Target: a lattice parameter a of 6.3769 Å for HfSnS4 (P3m1), tolerance 0.0090 Å. Variable: share of S replaced by Se. Calculations: MACE-MPA-0+D3(BJ) in MACE 0.3.16. Only the settings 0, 37.5, 50, 87.5 and 100 % can be run.

The first run, at 37.5 %, gives 6.3610 Å.

The value is too low, and the direction of change is not yet known. A second run at 50 % gives 6.3828 Å.

The target of 6.3769 Å is met within tolerance, and the search stops here.